**Search over biaxial strain in the (0001) plane for a target mean nearest-neighbour distance of Bi2Te3 (R-3m)**

Which biaxial strain in the (0001) plane gives Bi2Te3 (R-3m) a mean nearest-neighbour distance of 3.1109 Å within 0.0010 Å? Calculations with PBE+D3(BJ) in the unnamed code answer this. Runs are restricted to -1.6, -0.8, 0, +0.8 and +1.6 %, with no intermediate settings possible.

A first calculation at 0 % returns 3.1034 Å. The current value is too low. It is known that stretching a crystal usually moves its atoms apart. Accordingly, +1.6 % comes next and yields 3.1183 Å. The last two runs, joined by a straight line, point to about +0.81 %. At +0.8 %, the nearest setting available, the result is 3.1114 Å. This meets the target within the tolerance, which ends the search.